We want the strain along a shortest lattice vector under uniaxial stress at which the mean nearest-neighbour distance of P (single layer) comes to 2.235 Å, give or take 0.001 Å. Calculations with PET-OMat-S in UPET should tell us. The settings available for runs are -0.8, 0, +0.8 and +1.6 %, and only those.

First up is 0 %, giving 2.228 Å. So far the result is too low. We know that stretching a crystal usually moves its atoms apart, so that points to +1.6 % as the next setting. It gives 2.242 Å. From the last two runs, a linear estimate lands at about +0.80 %. The closest setting we can use is +0.8 %. Result: 2.235 Å. Good enough: it is inside the tolerance band around 2.235 Å, so no further runs are needed.